You vary the biaxial strain in the (001) plane for RbW2O6 (Fd-3m) until its in-plane stress comes to 2.6 GPa within 0.4 GPa. The calculations run in Quantum ESPRESSO with LDA. For this task, you pick your runs from -1.6, -0.8, +0.8 and +1.6 % and from nothing else.

You start at -1.6 % and obtain -4.0 GPa. So far the result is too low. We know that more stretching needs more tensile stress. This tells us which side to search, and the next run uses +0.8 %, which gives 1.9 GPa.

The result approaches the target without reaching it, so +1.6 % comes next and gives 3.7 GPa. The target of 2.6 GPa lies between the results for +0.8 % and +1.6 %, which are neighbours among the available settings. Neither result falls within the tolerance, so the search ends without a match. The closest is +0.8 % with 1.9 GPa, and linear interpolation puts the target at about +1.11 %.